Using r2SCAN in VASP, I calculate the minimum direct gap of one candidate at a time, looking among 9 crystals that contain selenium for a value of 2.19 eV within 0.07 eV. Before these calculations, all structures were relaxed with PBEsol.

The table shows the mean atomic mass, which is known for all candidates.

| candidate | structure | mean atomic mass (u) |
|---|---|---|
| Cd2TeSe | P-4m2 | 108 |
| Mg3Se2S | Cmc2_1 | 44 |
| CsLiSe2 | P6_3/mmc | 74 |
| GeSe2 | I-42d | 77 |
| Cd3SeS2 | C2/m | 80 |
| Mg3Cd3SeS5 | P3m1 | 54 |
| ZnPb2SeS2 | P3m1 | 104 |
| SnPbTeSe | R3m | 133 |
| SnSeS | I4_1md | 77 |

I rely on a trend from earlier results for crystals that contain selenium: those whose mean atomic mass is higher mostly have a minimum direct gap that is smaller. The first candidate is Mg3Se2S, and its minimum direct gap comes out as 3.55 eV. The result is above the target. Next is Cd3SeS2, whose mean atomic mass is higher at 80 u. It gives 0.59 eV. Drawing a straight line through the last two points, I expect the target at a mean atomic mass of roughly 61 u. I pick Mg3Cd3SeS5 (54 u) and get 2.23 eV. This crystal fits the requirement. Search complete.